### Which of the crystals of space group P4/mmm has the wanted maximum zone-centre phonon frequency without LO shift

This record follows a search through 11 crystals of space group P4/mmm for a maximum zone-centre phonon frequency without LO shift of 218 cm⁻¹, within 20 cm⁻¹. Each candidate is calculated in turn with PBE, using SIESTA 5.4.2. Earlier calculations give the mean nearest-neighbour distance for every candidate, as shown in the following table.

```
candidate  mean nearest-neighbour distance (Å)
La2ZnAu                                 3.2514
YScN2                                   2.3635
HfTa                                    2.9450
YCd4AsO4                                2.3569
Ga2NiPt                                 2.6048
KScRu2O6                                2.0884
Sr2NbAlO6                               2.1254
HfNbC2                                  2.2767
Al2Mo                                   2.6717
Sr2NbBiO6                               2.2525
NaBi                                    3.4676
```

Among crystals of space group P4/mmm, a larger mean nearest-neighbour distance has mostly gone with a lower maximum zone-centre phonon frequency without LO shift in earlier results. We use this to pick the next candidate.

We start with Sr2NbAlO6. Its maximum zone-centre phonon frequency without LO shift is 733 cm⁻¹. The result lies above the target, so the search moves to a larger mean nearest-neighbour distance. HfTa, at 2.9450 Å, gives 97 cm⁻¹. Drawing a straight line through the last two results, we expect the target near a mean nearest-neighbour distance of 2.7891 Å. Al2Mo, with 2.6717 Å, is the nearest remaining candidate and gives 368 cm⁻¹. No candidate was found. Going by the results collected and the rule used to choose candidates, a crystal that meets the target would have a mean nearest-neighbour distance between 2.6717 Å and 2.9450 Å. None of the candidates still untried falls there. The best result, 97 cm⁻¹, belongs to HfTa.